Target: density of PtRu2W (Amm2) equal to 17.024 g/cm³ ± 0.030 g/cm³, varying the biaxial strain in the (001) plane. Method: r2SCAN, run in VASP 6.6.1. Only the settings -3, -2, -1 and 0 % can be computed.

A first calculation at 0 % returns 16.526 g/cm³. It is known that stretching a crystal usually lowers its density. With the present value too low, the next run uses -1 % and gives 16.694 g/cm³. Assuming a straight line through the last two results, the target lies near -3.0 %. The run is made at the closest available setting, -3 %, and gives 17.043 g/cm³. The tolerance is met, and no further runs are needed. The search took three runs.

The runs are summarized in the following table, in chronological order.

<table>
<tr><th>strain (%)</th><th>density (g/cm³)</th></tr>
<tr><td>0</td><td>16.526</td></tr>
<tr><td>-1</td><td>16.694</td></tr>
<tr><td>-3</td><td>17.043</td></tr>
</table>